We search for the strain along [001] under uniaxial stress that brings the uniaxial stress of Co7Rh (C2/m) to -2.505 GPa, within 0.500 GPa, using PET-OMat-S calculations in UPET. Calculations are available only at -2, -1, +1 and +2 %.

The run at +2 % comes first and gives 4.438 GPa.

Because more stretching needs more tensile stress, a value that is too high points to the next setting, -1 %. It gives -2.357 GPa.

The result meets the target of -2.505 GPa within tolerance, so the search stops here, after two runs.